The following question is considered: at which strain along the line at right angles to a shortest lattice vector under uniaxial stress is a mean nearest-neighbour distance of 2.4139 Å obtained for TaWS4 (single layer), within 0.0005 Å? It is answered by calculations with PBEsol in the unnamed code. The settings open to calculation are restricted to -1.5, -0.75, 0, +0.75 and +1.5 %.

The starting point is -1.5 %, for which 2.4092 Å is found. Because the current result is too low and stretching a crystal usually moves its atoms apart, the search proceeds to -0.75 %. The value found there is 2.4115 Å.

From a straight line through the two most recent results, the target is expected at about +0.03 %. At 0 %, the closest setting available, 2.4140 Å is obtained. Since this falls within the tolerance, the search is complete, three runs having been made.